**Selection of a crystal with a required maximum atomic spin moment from films with (11-20) faces that contain oxygen**

From a set of 8 films with (11-20) faces that contain oxygen, a crystal with a maximum atomic spin moment of 6.70 μB (tolerance 0.20 μB) is sought. The calculations are carried out with PBE in VASP, for one candidate at a time. The following table lists the mean nearest-neighbour distance of the candidates, taken from previous calculations.

| candidate | crystal structure | film | mean nearest-neighbour distance (Å) |
|---|---|---|---|
| PrCuO2(11-20) | R-3m | 3.7 Å | 1.9053 |
| MgNiO2(11-20) | R-3m | 6.0 Å | 2.0096 |
| MnZnTeO(11-20) | P3m1 | 7.8 Å | 2.1261 |
| KGdSeO(11-20) | R3m | 3.8 Å | 2.4665 |
| EuMnO2(11-20) | R-3m | 3.4 Å | 2.0531 |
| KNdO2(11-20) | R-3m | 7.2 Å | 2.3481 |
| NiAs2O6(11-20) | P-31m | 4.9 Å | 1.8048 |
| EuCuO2(11-20) | R-3m | 3.7 Å | 1.8951 |

For films with (11-20) faces that contain oxygen, previous results show a tendency for the maximum atomic spin moment to be larger where the mean nearest-neighbour distance is larger. This is used to guide the search.

1. The search begins with MgNiO2(11-20), for which the calculated maximum atomic spin moment is 1.47 μB.
2. This lies below the target. With its larger mean nearest-neighbour distance of 2.3481 Å, KNdO2(11-20) is calculated next and gives 2.82 μB.
3. With the value too low, KGdSeO(11-20) is chosen next for its larger mean nearest-neighbour distance of 2.4665 Å. The calculation returns 6.78 μB.

This lies within the tolerance around the target of 6.70 μB, so this crystal is the one sought. The search required three runs.